### Screening films that contain zinc for a target ionisation energy

To find a crystal among 12 films that contain zinc with an ionisation energy of 5.3 eV (within 0.1 eV), candidates were calculated one after another at the PBEsol level using the unnamed plane-wave code.

For each candidate, the table below gives the band gap obtained in earlier calculations.

```
candidate,crystal structure,film,band gap (eV)
HgZnTe2(110),I-42d,8.9 Å,1.1
ZnHgSeS(11-20),R3m,16.3 Å,0.8
ZnBe2CdTe3Se(010),Cm,8.2 Å,2.1
Mg2Zn3Te5(010),R3m,8.7 Å,2.2
ZnCd3HgTe5(010),Cm,4.5 Å,1.9
Zn4TeSe2S(100),I-42m,8.5 Å,0.5
MgZn4O5(110),I4/mmm,4.3 Å,1.1
ZnCd2HgO4(11-20),P3m1,3.5 Å,1.3
MgZn4SeS4(11-20),R3m,5.8 Å,2.4
Zn2SeS(11-20),P3m1,7.8 Å,2.4
ZnCdTe2(010),Cm,6.6 Å,1.5
ZnBeS2(11-20),R3m,3.6 Å,3.7
```

For films that contain zinc, earlier results indicate that the ionisation energy is mostly higher where the band gap is larger. We use this to guide the choice.

1. A first calculation for HgZnTe2(110) gives 5.0 eV.
2. With the result below the target, we turned to ZnCdTe2(010), whose band gap of 1.5 eV is larger, and found 5.2 eV.

As this value agrees with 5.3 eV within the tolerance, this is the crystal sought, and the search ends here.